**Search for a specific band gap among sheets that contain selenium**

The aim was to find, among 14 sheets that contain selenium, a crystal whose band gap is 1.47 eV to within 0.06 eV. Each candidate was calculated separately using rev-vdW-DF2 in Quantum ESPRESSO. The mean nearest-neighbour distance of each candidate is known from earlier calculations and is listed below.

```
candidate,form,mean nearest-neighbour distance (Å)
WMoSe4,single layer,2.54
ZrHfTe2Se2,2 layers,2.75
AlGe2SbSe5,single layer,2.73
Ga2In2SeS3,single layer,2.41
Bi2Se3,2 layers,2.91
GeBiSbSe4,single layer,2.80
AgBiP2Se6,2 layers,2.35
WSe2,"parallel, Se over Se",2.54
Hf3Se5S,single layer,2.62
SnTeSe,single layer,2.84
MoSeS,"turned 180°, S over Se",2.45
Mo4Se5S3,single layer,2.46
ScSbSe3,single layer,2.73
CdSiTe2Se,2 layers,2.78
```

The choice of the next candidate is guided by earlier results for sheets that contain selenium, in which a larger mean nearest-neighbour distance mostly coincided with a smaller band gap.

Starting with Hf3Se5S, the result is 0.71 eV.

Since the result is below the target, I chose a crystal with a smaller mean nearest-neighbour distance, namely Ga2In2SeS3 (2.41 Å), which gave 1.80 eV.

A linear estimate from the last two results points to a mean nearest-neighbour distance near 2.47 Å. The closest remaining candidate is Mo4Se5S3, at 2.46 Å, which gives 1.58 eV.

That is too high, so the next candidate should have a larger mean nearest-neighbour distance: WMoSe4, at 2.54 Å. It gave 1.50 eV.

This is the crystal in question, and the search ends after four runs.